We asked at which biaxial strain in the (0001) plane the band gap of LiTa2AgO6 (R32) reaches 2.30 eV, to within 0.01 eV, and answered this with r2SCAN calculations in VASP. We did not relax the structures again. They had already been relaxed with PBEsol. The setting can take only the values -1.5, 0, +1.5 and +3 %, and no other values were available for the calculations.

The first run, at +3 %, gives 2.33 eV.

Because the first run was made at an extreme setting and its value came out too high, the search can move in one direction only. With +1.5 %, the result is 2.30 eV.

This value is close enough to the target of 2.30 eV, and no further runs are needed.